Finding the pressure for a set Fermi velocity in InCu2Ag (F-43m)

Runs with r2SCAN in VASP determine the pressure at which InCu2Ag (F-43m) has a Fermi velocity of 13.40 ×10⁵ m/s, within 0.01 ×10⁵ m/s. Only the settings 0, 2, 4, 6 and 8 GPa are available for this search.

The initial setting is 8 GPa, and the result is 13.68 ×10⁵ m/s. The first result, from a setting at the end of the range, lies above the target. The remaining settings all lie on one side, and the search picks 6 GPa from them. This run returns 13.62 ×10⁵ m/s. A straight line through the two latest results meets the target near -1.3 GPa. The closest available setting is 0 GPa, which gives 13.40 ×10⁵ m/s. With this result inside the tolerance, the search concludes after three runs.